# Finding the biaxial strain in the (10-10) plane that gives WMoN2 (P3m1) a chosen mean nearest-neighbour distance

At what biaxial strain in the (10-10) plane does the mean nearest-neighbour distance of WMoN2 (P3m1) reach 2.0161 Å, within 0.0030 Å? Calculations with revPBE in SIESTA 5.4.2 answer this. Each run must use one of the listed settings. These are -2, -1, 0, +1 and +2 %.

First try: 0 %. This gives 1.9998 Å. Our value is too low. Because stretching a crystal usually moves its atoms apart, the search moves toward +1 %. That run gives 2.0161 Å. That is close enough to 2.0161 Å. The search stops after two runs.